Among 8 crystals of space group Imm2 that contain antimony, we want one whose bulk modulus is 26.7 GPa, within 0.6 GPa. The bulk modulus is calculated for each candidate in turn, with SevenNet-l3i5 in SevenNet. From earlier calculations, the candidates have the following values of formation energy:

| candidate | formation energy (eV/atom) |
|---|---|
| Ga4InSb5 | -0.1253 |
| Al5Sb2As2P | -0.3639 |
| In8Sb6AsP | -0.1335 |
| Ca3Al2GaSb | -0.4943 |
| In5Sb2As2P | -0.1802 |
| AlGa2In2Sb5 | -0.1339 |
| Al2In3Sb3As2 | -0.1950 |
| AlIn2SbAs2 | -0.2345 |

Among crystals of space group Imm2 that contain antimony, those with a higher formation energy mostly have a lower bulk modulus, judging by earlier results. That shapes which candidate we try.

1. Our first run is on Al5Sb2As2P, which gives 60.5 GPa.
2. The result is above target, so a higher formation energy is called for. Ga4InSb5 has -0.1253 eV/atom and comes out at 26.7 GPa.

This one is within tolerance: Ga4InSb5 comes out at 26.7 GPa against a target of 26.7 GPa, found in two runs.